## Finding the biaxial strain in the (001) plane at which AlGaN2O8 (C2) reaches a given in-plane stress

At which biaxial strain in the (001) plane does the in-plane stress of AlGaN2O8 (C2) come to 0.388 GPa, to within 0.090 GPa? We answer this question with SevenNet-0 calculations in SevenNet. Only the settings -1.6, -0.8, +0.8 and +1.6 % may be used for runs. Intermediate values are not accessible.

Starting at +1.6 %, we obtain 0.736 GPa. As the value found so far is too high and more stretching needs more tensile stress, the search continues with -0.8 %. The result at this setting is -0.487 GPa.

A linear estimate from the last two results places the target near +0.92 %. We therefore run at +0.8 %, the nearest setting available, and obtain 0.370 GPa. The result therefore meets the target within the tolerance. In total, three runs were needed.